Determination of the pressure at which ZrHfPb2O6 (P4/mmm) attains a specified volume per atom

The volume per atom of ZrHfPb2O6 (P4/mmm) is to be brought to 13.208 Å³, within 0.050 Å³, by adjusting the pressure. Each run is an LDA calculation in VASP 6.6.1. The settings open to calculation are restricted to 0, 4, 8, 12 and 16 GPa.

The search begins at 0 GPa, which gives 13.742 Å³.
It is known that pressure lowers the volume per atom. With the current value too high, the appropriate next setting is therefore 4 GPa, giving 13.467 Å³.
A straight line through the last two runs reaches the target at about 7.8 GPa. The nearest available setting, 8 GPa, gives 13.214 Å³.
The result meets the target within the tolerance, and the search stops here, after three runs.

For reference, the runs are set out below in the order in which they were made.

```
pressure (GPa)  volume per atom (Å³)
0                             13.742
4                             13.467
8                             13.214
```